# Search for the biaxial strain in its plane at which C (single layer) reaches a target mean nearest-neighbour distance

Sought: the biaxial strain in its plane at which C (single layer) has a mean nearest-neighbour distance of 1.4112 Å, within 0.0030 Å. Calculated with SCC-DFTB+LJ in DFTB+ 25.1. No settings other than -1.2, 0, +1.2 and +2.4 % are available for runs.

First run at 0 %: 1.4302 Å. The value so far is too high. Since stretching a crystal usually moves its atoms apart, the next run uses −1.2 %, which gives 1.4130 Å. That is close enough to the target, so the search stops here.